### Searching crystals of space group I-4 for a chosen effective electron mass

Among 13 crystals of space group I-4, one with an effective electron mass of 0.25 mₑ is sought. The tolerance is 0.02 mₑ. Calculations run one by one with the unnamed plane-wave code and PBE.

The table below lists one value per candidate. That value is the minimum direct gap, taken from earlier calculations.

<table>
<tr><th>candidate</th><th>minimum direct gap (eV)</th></tr>
<tr><td>K2HgSiSe4</td><td>1.503</td></tr>
<tr><td>AlGaAg2S4</td><td>1.386</td></tr>
<tr><td>AlGaCu2S4</td><td>1.094</td></tr>
<tr><td>HfSi5N8</td><td>3.345</td></tr>
<tr><td>K2ZnSiSe4</td><td>2.210</td></tr>
<tr><td>Li2CdSiSe4</td><td>2.403</td></tr>
<tr><td>Ga2CdS4</td><td>2.088</td></tr>
<tr><td>AlGaAg2Te4</td><td>0.574</td></tr>
<tr><td>ZrZnCu2S4</td><td>1.341</td></tr>
<tr><td>KIn2AgTe4</td><td>0.466</td></tr>
<tr><td>Ga2CdTe4</td><td>1.054</td></tr>
<tr><td>YPS4</td><td>1.959</td></tr>
<tr><td>Ga2CdSe4</td><td>1.342</td></tr>
</table>

This search draws on earlier results for crystals of space group I-4. In those, the effective electron mass was mostly larger when the minimum direct gap was larger. The next candidate is chosen accordingly.

For HfSi5N8, the first candidate, the effective electron mass is 0.45 mₑ. This is above the target. The next candidate should have a smaller minimum direct gap. The choice is Li2CdSiSe4 (2.403 eV), which gives 0.26 mₑ. The candidate Li2CdSiSe4 meets the target with 0.26 mₑ. The search took two runs.